**Screening of sheets that contain tellurium by minimum direct gap**

Candidates: 9 sheets that contain tellurium. Wanted: a minimum direct gap of 0.25 eV, tolerance 0.04 eV. The minimum direct gap is computed candidate by candidate with rev-vdW-DF2 in VASP 6.6.1.

Earlier calculations give the mean nearest-neighbour distance for every candidate. These values are listed here.

```
candidate	form	mean nearest-neighbour distance (Å)
ZnSnTe2	2 layers	2.73
SnBiSbTe4	parallel, Te over a deeper Te	3.10
Sb4Te4SeS	2 layers	2.91
Sc2Te2Se	single layer	2.83
Bi2Te2Se	3 layers	3.04
Bi2Te3	single layer	3.11
CdMoTeO6	single layer	1.88
In6TeSe2S3	single layer	2.60
Ge2Sn2TeS3	single layer	2.56
```

Known trend for sheets that contain tellurium: as mean nearest-neighbour distance rises, minimum direct gap mostly falls. The choice of candidates follows this.

Sb4Te4SeS is calculated first. It gives 0.37 eV.

That is too high. Next comes a crystal with a larger mean nearest-neighbour distance: Bi2Te2Se, at 3.04 Å. It gives 0.26 eV.

This crystal fits. The search is complete after two runs.